### The bulk modulus of crystals of four elements: locating a crystal with a wanted value

The question is which of 10 crystals of four elements has a bulk modulus of 69.53 GPa, within 5.00 GPa. It is answered by calculating the bulk modulus of the candidates one by one, with PET-OMat-S in UPET. For each candidate, the volume per atom has been calculated before. The values are as follows.

\begin{tabular}{lrr}
\hline
candidate & structure & volume per atom (Å³) \\
\hline
YGa9In2N12 & P1 & 12.95 \\
CaTi2PbO6 & Pmm2 & 13.60 \\
FeCo3Ni3Ru & Pmm2 & 11.35 \\
In6CoCu2Ag3 & P2/m & 20.99 \\
CrFeNiPt & P4mm & 12.62 \\
Ga2In2Sb3As & Cm & 31.44 \\
AlGa2B2P5 & R3m & 17.04 \\
AlIn4SbAs4 & P1 & 29.55 \\
Fe2NiBi3S8 & R3m & 22.41 \\
Cd12Te2Se9S & Cm & 30.57 \\
\hline
\end{tabular}

For crystals of four elements, the volume per atom and the bulk modulus have mostly moved in opposite directions in earlier results: a larger volume per atom went with a lower bulk modulus. The next candidate is chosen on this basis.

The calculation is first made for AlGa2B2P5, giving 98.62 GPa. A larger volume per atom should bring the value down, so Fe2NiBi3S8 is chosen, with 22.41 Å³. Its result is 56.54 GPa. By a linear estimate through the last two points, a volume per atom of about 20.75 Å³ would be needed. Of the candidates not yet calculated, In6CoCu2Ag3 comes nearest, at 20.99 Å³, and its result is 69.44 GPa. The crystal that was sought has thus been found.